Which share of S replaced by Se gives the density we want for PbS (rock salt)

Goal: find the share of S replaced by Se that brings the density of PbS (rock salt) to 7.52 g/cm³, give or take 0.03 g/cm³. Method: PBE, code: VASP 6.6.1. The setup allows runs at 0, 25, 50, 75 and 100 % and at nothing in between.

A first calculation at 100 % yields 7.89 g/cm³. Because the first run already used an extreme setting and its value was too high, the search can only move in one direction. We tried 50 % next, which gives 7.60 g/cm³. The linear estimate from the two latest results is about 36 %. At 25 %, the nearest available setting, the result is 7.46 g/cm³. We stop here with no setting that works. The results for 25 % and 50 % lie on either side of 7.52 g/cm³, and these two settings are next to each other, so there is nothing in between to try. Neither is within the tolerance. The closest is 25 %, giving 7.46 g/cm³, and a straight line between the two results crosses the target at about 36 %.

For reference, here are all the runs from this entry, in the order they were done.

```
share replaced (%)  density (g/cm³)
100                            7.89
50                             7.60
25                             7.46
```